Task for V (bcc): tune the share of V replaced by Cr until the lattice parameter a hits 2.8876 Å, within 0.0060 Å. All runs use SCAN in VASP. The only settings we can calculate are 0, 25, 50 and 75 %.

We start at 75 % and get 2.8447 Å. At the extreme setting tried first, the value is too low, so only one direction is open. The next run takes 25 % and returns 2.9257 Å. A straight line through the last two runs reaches the target at about 49 %. The nearest available setting is 50 %, and it gives 2.8863 Å. The result falls within the tolerance, and the search ends.